Calculations with r2SCAN+D3(BJ)-ATM, run in the unnamed code, can tell us at which biaxial strain in the (0001) plane the minimum direct gap of Ga8Se5S3 (P3m1) comes to 1.36 eV, within a tolerance of 0.02 eV. The crystal structures used here had been relaxed beforehand with a different method, r2SCAN+D3(BJ). The calculations can only be carried out at a fixed set of settings, namely -1, -0.5, 0, +0.5 and +1 %.

The search opens at 0 %, with a result of 1.60 eV. The value is above the target, but from one run we cannot yet tell which way the setting should change. A second run at +1 % gives 1.36 eV. The target of 1.36 eV has now been reached closely enough, and the search finishes after two runs.